**Finding a crystal with a given elastic constant C44 among crystals that contain oxygen**

To find which of 11 crystals that contain oxygen reaches an elastic constant C44 of 31 GPa within 3 GPa, candidates are calculated in turn with PBEsol in Quantum ESPRESSO. The formation energy of each candidate is already known from earlier calculations and is listed in the table below.

| candidate | formation energy (eV/atom) |
|---|---|
| Li2O (antifluorite) | -1.884 |
| SrFeO2 (P4/mmm) | -2.030 |
| BAsO4 (I-4) | -1.706 |
| InO (I4/mmm) | -1.397 |
| Ti2CO (R-3m) | -1.895 |
| ZnO (P4_2/mnm) | -1.441 |
| PbTiO3 (cubic perovskite) | -2.378 |
| SrTaNO2 (P4mm) | -2.487 |
| LiCoO2 (R-3m) | -1.582 |
| ZrTiPb2O6 (P4/mmm) | -2.428 |
| ScAlGa2O6 (R3) | -2.617 |

Previous work on crystals that contain oxygen indicates that a higher formation energy usually accompanies a lower elastic constant C44. This relation helps decide which candidate to try next.

The first candidate is SrFeO2, and its elastic constant C44 comes out as 70 GPa.

The value is above the target. The next candidate therefore has a higher formation energy: ZnO, at -1.441 eV/atom, gives 32 GPa.

This crystal meets the requirement, and the search is complete after two runs.